Which of 8 crystals that contain vanadium has a density of 7.13 g/cm³, within 0.10 g/cm³? The density is calculated for one candidate at a time with PBEsol in VASP. Known values of mean atomic mass for the candidates:

| candidate | mean atomic mass (u) |
|---|---|
| Zr5VN6 (C2/m) | 49 |
| ZrV2N3 (I4/mmm) | 39 |
| VCu4O4 (I-4) | 41 |
| V2ReW (Heusler) | 118 |
| Mg4VN4 (P-43m) | 23 |
| VMn3Al2B4 (Cm) | 31 |
| TiTaVGe3 (Imm2) | 83 |
| V3Mo2N5 (R-3m) | 41 |

Trend from earlier results, limited to crystals that contain vanadium: higher mean atomic mass, mostly higher density. Candidates are picked accordingly. Run 1 is TiTaVGe3. Its density is 8.32 g/cm³. Too high. The next choice is Zr5VN6, whose mean atomic mass is lower at 49 u. It yields 7.18 g/cm³. The target value 7.13 g/cm³ is met by this crystal, and the search stops.